**Searching among crystals that contain calcium for a given density**

Which of 11 crystals that contain calcium has a density of 6.38 g/cm³, to within 0.10 g/cm³? The density is calculated with MACE-MPA-0+D3(BJ) in MACE, one candidate at a time.

We start from the following table, which gives the known mean atomic mass of each candidate.

```
candidate                 mean atomic mass (u)
KCaF3 (cubic perovskite)                 27.23
CaHf2PbO6 (P4/mmm)                       70.03
CaZrTiPbO6 (Pm)                          48.24
CaMg2ZnCd2Se6 (Cm)                       71.06
CaLiGeHO4 (P2_1)                         23.08
SrCaHfSnO6 (F-43m)                       52.09
CaGeO3 (R-3)                             32.14
CaBr2 (Pnnm)                             66.63
Ca4As2O (I4/mmm)                         46.59
CaSnO3 (Amm2)                            41.36
CaAgP (P-62m)                            59.64
```

We are guided by earlier results for crystals that contain calcium: within this group, a higher mean atomic mass mostly goes with a higher density.

The search opens with CaZrTiPbO6, which gives 5.76 g/cm³. Too low, so a higher mean atomic mass is wanted. We take SrCaHfSnO6 (52.09 u), which yields 6.39 g/cm³. This is the crystal we were looking for, so the search ends here.